## Finding the pressure that gives Ta2W2MoN5 (C2) the wanted density

At which pressure does the density of Ta2W2MoN5 (C2) reach 14.691 g/cm³, within 0.010 g/cm³? To answer this, we ran PBEsol calculations in VASP 6.6.1. Keep in mind that results exist only at 0, 2, 4, 6 and 8 GPa.

The search begins at 0 GPa, with a result of 14.469 g/cm³.

The value so far is too low. Since pressure raises the density, the next setting to try is 2 GPa, which gives 14.544 g/cm³.

Drawing a straight line through the last two results puts the target near 5.9 GPa. The nearest setting we can use is 6 GPa, with a result of 14.691 g/cm³.

The run at 6 GPa gives 14.691 g/cm³, close enough to 14.691 g/cm³. That took three runs in total.